**Search for a prescribed formation energy among crystals of three elements**

Among 10 crystals of three elements, we seek one with a formation energy of -2.25 eV/atom ± 0.09 eV/atom, computing candidates in turn with LDA using SIESTA. Previously calculated volumes per atom of the candidates are given below.

| candidate | structure | volume per atom (Å³) |
|---|---|---|
| MgAl2H8 | P-3m1 | 11.9 |
| Si4Ge5Sn | R3m | 22.5 |
| MoPN3 | Amm2 | 13.1 |
| Hf3TiS8 | Cmmm | 18.2 |
| ZnSn3O4 | P4mm | 16.3 |
| In3SbP2 | P3m1 | 27.8 |
| PdIrSi2 | P2_1/m | 14.2 |
| MgAgF3 | cubic perovskite | 11.3 |
| VBO4 | Cmmm | 7.9 |
| Sn2PbO3 | P4/nmm | 17.8 |

Earlier results show that crystals of three elements with a larger volume per atom mostly have a higher formation energy. The selection follows this trend.

The calculation begins with ZnSn3O4 and yields -1.54 eV/atom. This is too high, so a crystal with a smaller volume per atom follows: MgAl2H8 (11.9 Å³), giving -0.14 eV/atom. The step to MgAl2H8 went the wrong way, showing that the volume per atom is not all that counts. We continue. To lower the result, the next candidate has a smaller volume per atom: VBO4 at 7.9 Å³, yielding -2.25 eV/atom. This crystal fulfils the requirement, and the search is complete after three runs.